Among 10 crystals with the half-Heusler structure, one with a minimum optical phonon frequency of 267 cm⁻¹, within 3 cm⁻¹, is to be found. Candidates are calculated one by one with LDA in GPAW 26.7.0.

We start from known values. The volume per atom of each candidate has been calculated before, and the table shows the results.

```
candidate  volume per atom (Å³)
LiHgP                      18.1
SrClF                      21.3
LiAgS                      16.6
MgNiAs                     15.1
ZrPtGe                     18.7
LiPtSi                     14.9
BaClF                      25.3
MgCuSn                     18.7
CaClF                      18.3
PbClF                      21.8
```

For crystals with the half-Heusler structure, earlier results suggest that the minimum optical phonon frequency tends to be lower when the volume per atom is larger. We let this guide the search.

The first candidate is LiAgS, and its minimum optical phonon frequency comes out as 163 cm⁻¹. We are below the target, so we move to LiPtSi, with a smaller volume per atom of 14.9 Å³. Its result is 267 cm⁻¹. Since this crystal meets the target, the search is finished after two runs.